The density of ZrNbF6 (Fm-3m) should come to 3.74 g/cm³, within 0.02 g/cm³. The biaxial strain in the (001) plane that achieves this is sought with PBEsol in GPAW 26.7.0. At -3, -1.5, 0, +1.5 and +3 % a run is possible, and at no other setting.

At +1.5 %, the first result is 3.44 g/cm³. So far the result is too low, and stretching a crystal usually lowers its density. That points to −1.5 %, which gives 3.64 g/cm³. By a linear estimate, the target lies near −3.0 %. The next run uses the nearest setting, −3 %, and returns 3.74 g/cm³. This lies within the tolerance. Done in three runs.